Which thickness of a film with (110) faces gives HgTe (zinc blende) a band gap of 0.24 eV, within 0.02 eV? Runs with PBE in Quantum ESPRESSO settle it. You can run the calculation at 7.1, 9.4, 11.8 and 14.1 Å, but at no other setting.

The run at 11.8 Å comes first and returns 0.33 eV. The value is too high, and with only one run the direction is open, so a second run is made at 14.1 Å. Result: 0.25 eV. The result is close enough to 0.24 eV, and the search ends here.